**LaIr3 (R-3m): finding the share of La replaced by Ce that gives the wanted volume per atom**

At which share of La replaced by Ce does the volume per atom of LaIr3 (R-3m) come to 18.30 Å³, within 0.04 Å³? We run PET-OMat-S calculations in UPET 0.3.1 to find out. At present the workflow accepts just the settings 0, 33.3, 66.7 and 100 %.

We start at 100 % and get 18.07 Å³. At the outermost setting the first run gives a value that is too low. The remaining candidates all lie on one side, and the next run, with 33.3 %, gives 18.54 Å³.

Drawing a straight line through the last two results, we expect the target at about 67 %. The closest setting we can use is 66.7 %, which gives 18.32 Å³. This is within the tolerance, so the search ends.